# A search among crystals of space group I4/mmm for a chosen formation energy

Among 14 crystals of space group I4/mmm, I wanted to find one with a formation energy of −1.3683 eV/atom, allowing 0.1000 eV/atom. Rather than calculating all of them, I computed the formation energy with PBE in Quantum ESPRESSO 7.5 for one candidate after another.

Earlier calculations provide the mean nearest-neighbour distance of every candidate, and I collect them here.

\begin{tabular}{lr}
\hline
candidate & mean nearest-neighbour distance (Å) \\
\hline
Mg5Zn2O7 & 2.1268 \\
Sr2VO4 & 2.1098 \\
Ba2Tl2CuO6 & 2.1447 \\
ZrGa3 & 2.7667 \\
K3Co2Cl7 & 2.6412 \\
TiGe2 & 2.7681 \\
Ge5Te4S & 2.8486 \\
Pb3SeS2 & 2.9931 \\
CaFe2As2 & 2.4832 \\
TaCo2W2 & 2.5864 \\
La2BiO2 & 2.6509 \\
YNi2Ge2 & 2.5148 \\
Al2Ru & 2.6058 \\
Hf2Ta3C5 & 2.2375 \\
\hline
\end{tabular}

To choose among the candidates, I rely on a trend seen in earlier results for crystals of space group I4/mmm: where the mean nearest-neighbour distance is larger, the formation energy is mostly higher as well.

For Al2Ru, the first candidate, I obtain −0.6624 eV/atom. This is too high, so I turned to a crystal with a smaller mean nearest-neighbour distance: CaFe2As2, whose mean nearest-neighbour distance is 2.4832 Å. It gives −0.4995 eV/atom. Against the tendency I had assumed, CaFe2As2 moves the value away from the target. This shows that the mean nearest-neighbour distance does not determine everything. The search continues. Since the value exceeds the target, the next candidate should have a smaller mean nearest-neighbour distance. I chose Hf2Ta3C5 (2.2375 Å) and obtained −0.7975 eV/atom. Too high. The next choice is therefore Sr2VO4, with a smaller mean nearest-neighbour distance of 2.1098 Å. Its result is −2.7633 eV/atom. A straight line through the last two results puts the target at a mean nearest-neighbour distance of about 2.2004 Å. Of the remaining candidates, Ba2Tl2CuO6 comes nearest, at 2.1447 Å, and it gives −1.3906 eV/atom. This crystal is the one sought, and five runs were enough to find it.